I search for the biaxial strain in the (0001) plane that gives W3MoS8 (P-6m2) a mean nearest-neighbour distance of 2.396 Å, within 0.001 Å. The runs use PBE+D3(BJ) in VASP. The available runs cover -4.5, -3, -1.5 and 0 %, with nothing in between.

The first run, at 0 %, gives 2.405 Å. So far the value comes out too high. I choose -3 % next because stretching a crystal usually moves its atoms apart, and it gives 2.387 Å. A straight line through the last two runs reaches the target at about -1.5 %. The nearest setting available is -1.5 %, and it gives 2.396 Å. This lies within the tolerance, so I stop the search.